The aim is to find which of 11 crystals that contain titanium has a formation energy of -0.55 eV/atom, within 0.03 eV/atom. The formation energy is calculated for one candidate at a time with PBE+D3(BJ) in VASP. For each candidate, the mean nearest-neighbour distance has been determined in earlier calculations:

| candidate | mean nearest-neighbour distance (Å) |
|---|---|
| Ti2NbSe6 (C2/m) | 2.550 |
| TiMo3S8 (P-6m2) | 2.402 |
| ZrTiAs2Br2 (P2/m) | 2.591 |
| TiReSe2S2 (Pm) | 2.432 |
| TiSn3Se6S2 (P3m1) | 2.639 |
| TiSeS (R3m) | 2.469 |
| ZrHf2TiCl16 (P1) | 2.351 |
| TiMoS4 (P2/m) | 2.404 |
| ZrTi2SnTe8 (C2/m) | 2.795 |
| ZrHfTiTe6 (R3) | 2.806 |
| ZrTiS6 (Pm) | 2.294 |

Previous results for crystals that contain titanium show mean nearest-neighbour distance and formation energy rising together in most cases, those with a larger mean nearest-neighbour distance having a higher formation energy. This was used to direct the search.

The first calculation, for ZrTiS6, yields a formation energy of -1.25 eV/atom. Since the result is too low, TiSn3Se6S2 is chosen next for its larger mean nearest-neighbour distance of 2.639 Å. Its calculated value is -0.57 eV/atom. This crystal is therefore the one sought.